The question is which of 14 crystals that contain copper has a mean nearest-neighbour distance of 1.868 Å, within 0.030 Å. The mean nearest-neighbour distance is calculated with WC in SIESTA, one candidate at a time.

For all candidates, the mean atomic mass is known in advance:

| candidate | structure | mean atomic mass (u) |
|---|---|---|
| MgCu2 | I4/mmm | 50.5 |
| Cu2AgAuPd2Sn2 | Pm | 110.3 |
| CoCu2SnS4 | Fmm2 | 54.1 |
| Cu7AgO4 | R-3m | 51.4 |
| Cu2AgAu2PdSn2 | Pm | 121.6 |
| AlCuO2 | R-3m | 30.6 |
| CuSe | P6_3/mmc | 71.3 |
| KCuWCl6 | F-43m | 55.5 |
| InCu7Ag2Sn2 | P3m1 | 84.4 |
| CoCu | C2 | 61.2 |
| ZrCu | CsCl type | 77.4 |
| CuSbSeO | R3m | 70.1 |
| AlCu2Ag | F-43m | 65.5 |
| Cu2F3 | R-3c | 36.8 |

Earlier results for crystals that contain copper show that those with a higher mean atomic mass mostly have a larger mean nearest-neighbour distance. The choice of candidate follows this rule.

1. The calculation for InCu7Ag2Sn2, taken first, yields 2.631 Å.
2. Too high. Moving to a lower mean atomic mass, the next candidate is AlCuO2 (30.6 u), which gives 1.871 Å.

The crystal sought is thus found, its value meeting the target of 1.868 Å within the tolerance.